## GaCo (CsCl type): finding the share of Co replaced by Ir that gives the wanted lattice parameter a

I want to know at which share of Co replaced by Ir the lattice parameter a of GaCo (CsCl type) reaches 2.84 Å, within 0.01 Å. I answer this with r2SCAN calculations in VASP. The available runs cover 0, 25, 50, 75 and 100 % and nothing in between.

My first calculation is at 100 %. It gives 3.03 Å. My first run used a setting at one end of the available range, and the value came out too high. That left only the settings on one side. I ran 50 % next, and it gave 2.96 Å. The last step went the right way but not far enough, so I go further, to 25 %. It gives 2.91 Å. That moved toward the target without reaching it. Next is 0 %, further on, which gives 2.84 Å. That is close enough, so no further runs were needed.